Question: which of the 12 crystals that contain zinc has a density of 4.702 g/cm³, within 0.100 g/cm³? I calculate the density with PBE in VASP 6.6.1, one candidate at a time.

I already have the mean atomic mass for each of them:

| candidate | structure | mean atomic mass (u) |
|---|---|---|
| Zn2BeO3 | P4mm | 31.3 |
| Zn3CdS4 | P-43m | 54.6 |
| ZnSnN2 | R-3m | 53.0 |
| ZnC | P2_13 | 38.7 |
| MgZn2O3 | I-4m2 | 33.8 |
| ZnBe3Se4 | P3m1 | 51.0 |
| ZnBe3Te4 | P-4m2 | 75.4 |
| Zn7O | P3m1 | 59.2 |
| Zn3SnO3 | P-6m2 | 51.8 |
| Zn4S | Pm-3m | 58.7 |
| ZnRu2Te4 | I-4 | 111.1 |
| Zn2Tl | P6/mmm | 111.7 |

Among crystals that contain zinc, a higher mean atomic mass has mostly gone with a higher density in earlier results, so I let the mean atomic mass guide my choice.

1. First candidate: Zn3CdS4. Its density comes out as 4.197 g/cm³.
2. Too low. I switch to a higher mean atomic mass, choosing Zn7O at 59.2 u: 6.590 g/cm³.
3. Above target, so I go to Zn4S, with a lower mean atomic mass of 58.7 u, and get 4.665 g/cm³.

This is the crystal sought. Search finished after three runs.